This search looked for an elastic constant C12 of 107.3 GPa, within 5.0 GPa, among 8 crystals with the rock-salt structure. The elastic constant C12 was computed candidate by candidate with PBE+SOC in the unnamed code.

The volume per atom of each candidate was known from earlier calculations and is listed below.

\begin{tabular}{lr}
\hline
candidate & volume per atom (Å³) \\
\hline
TlBr & 38.47 \\
NbN & 10.80 \\
NbC & 11.28 \\
TlI & 44.67 \\
HfC & 12.54 \\
ScN & 11.48 \\
TlCl & 34.55 \\
HfN & 11.74 \\
\hline
\end{tabular}

The search drew on earlier results for crystals with the rock-salt structure, in which a larger volume per atom mostly coincided with a lower elastic constant C12.

Candidate 1, TlI, gave an elastic constant C12 of 4.7 GPa.

Below target, so the search moved to a smaller volume per atom: HfC (12.54 Å³) gave 101.9 GPa.

Too low. A smaller volume per atom was sought, and ScN, at 11.48 Å³, gave 105.7 GPa.

This crystal met the target, so the search stopped here.